This section identifies which of 11 crystals that contain tungsten has a density of states near the Fermi level of 0.791 states/eV per atom, within 0.010 states/eV per atom. The density of states near the Fermi level is calculated for one candidate at a time with LDA in Quantum ESPRESSO 7.5. The table below lists the mean nearest-neighbour distance of each candidate, taken from earlier calculations.

| candidate | structure | mean nearest-neighbour distance (Å) |
|---|---|---|
| TaWMo | Fmm2 | 2.6964 |
| PtWMo2 | P4/mmm | 2.7543 |
| WAs | I4_1md | 2.5317 |
| WMo | CsCl type | 2.7034 |
| Ta2PtW | P4/mmm | 2.7593 |
| WP | WC type | 2.4340 |
| WMoSiC | Pmm2 | 2.2624 |
| Nb2W3Mo2 | C2/m | 2.7165 |
| Al2W3Mo3 | R32 | 2.5236 |
| AlNiWMo | F-43m | 2.6145 |
| AlCuWMo | F-43m | 2.6350 |

The choice of candidates rests on a trend seen in earlier results for crystals that contain tungsten, where a larger mean nearest-neighbour distance mostly comes with a higher density of states near the Fermi level.

The initial calculation, for TaWMo, yields 0.464 states/eV per atom.

A result below the target calls for a crystal with a larger mean nearest-neighbour distance. The next candidate, Ta2PtW (2.7593 Å), gives 0.786 states/eV per atom.

With its result inside the tolerance, this crystal is the one sought, and no further candidates are examined.